**Search over pressure for a set lattice parameter a in RbLiTa2O6 (Fm-3m)**

We want the pressure that brings the lattice parameter a of RbLiTa2O6 (Fm-3m) to 7.9345 Å, give or take 0.0060 Å. Calculations with PBEsol, run in VASP 6.6.1, are used to find it. For reference, the available settings are 0, 2.5, 5, 7.5 and 10 GPa, and no others.

At 0 GPa the calculation returns 7.9644 Å.

Current result too high. Physically, pressure usually shortens the lattice parameters. That points towards 5 GPa, which returns 7.9032 Å.

Drawing a straight line through the last two points puts the target near 2.4 GPa. We run the nearest available setting, 2.5 GPa, and get 7.9330 Å.

This meets the target of 7.9345 Å to within the tolerance, and the search ends.